**Dependence of the band gap of Ga2CdGeN4 (I-4) on biaxial strain in the (001) plane**

This entry determines the biaxial strain in the (001) plane at which the band gap of Ga2CdGeN4 (I-4) reaches 2.055 eV, within 0.006 eV, using HSE06@PBE calculations in GPAW. The crystal structures had been relaxed with PBEsol before these calculations. The data cover the settings -1.5, -0.75, 0, +0.75 and +1.5 % and no others.

The first run, at 0 %, gives 2.072 eV. The result exceeds the target. To find the direction, a second run follows at +1.5 % and yields 2.013 eV.

Drawing a straight line through the two latest results puts the target near +0.43 %. At +0.75 %, the nearest setting, the result is 2.042 eV. No setting meets the target. Neighbouring settings 0 % and +0.75 % give results on either side of 2.055 eV, both outside the tolerance. Of the two, +0.75 % comes closest with 2.042 eV, and a linear interpolation places the target at about +0.42 %.